Which of 8 crystals of space group Pmm2 has a bulk modulus of 180.6 GPa, within 5.0 GPa? The bulk modulus is calculated for one candidate at a time with PET-OMat-S in UPET. Values of the volume per atom, known from earlier calculations, are listed for all candidates below.

<table>
<tr><th>candidate</th><th>volume per atom (Å³)</th></tr>
<tr><td>Co3NiPdPt</td><td>12.56</td></tr>
<tr><td>Al4SbPN2</td><td>16.49</td></tr>
<tr><td>TaCrN2</td><td>9.58</td></tr>
<tr><td>CoNi2Cu6Pt3</td><td>12.64</td></tr>
<tr><td>In8Sb3As5</td><td>32.18</td></tr>
<tr><td>YSc3In2N6</td><td>12.58</td></tr>
<tr><td>AlGa3SbAs3</td><td>25.19</td></tr>
<tr><td>MnNi6Pt</td><td>11.75</td></tr>
</table>

Earlier results for crystals of space group Pmm2 show that those with a larger volume per atom mostly have a lower bulk modulus. This relation guides the choice of the next candidate.

The first result, for CoNi2Cu6Pt3, is 172.6 GPa. Being too low, the last result points to a smaller volume per atom. MnNi6Pt, with 11.75 Å³, is calculated next and gives 177.5 GPa. Since the value is sufficiently close to the target of 180.6 GPa, this is the crystal that was being looked for. The search required two runs.